Target: a mean nearest-neighbour distance of 2.9111 Å for YIr (CsCl type), with a tolerance of 0.0030 Å. The setting to vary is the thickness of a film with (110) faces, and the calculations use r2SCAN in VASP 6.6.1. We can only run the calculations at 4.8, 9.6, 14.3 and 19.1 Å.

Run one is at 9.6 Å. It gives 2.8799 Å.

Since the value is too low and one run cannot tell the direction, we also run at 14.3 Å. The result is 2.9093 Å. The value lies within the tolerance of the target, so no further runs are needed.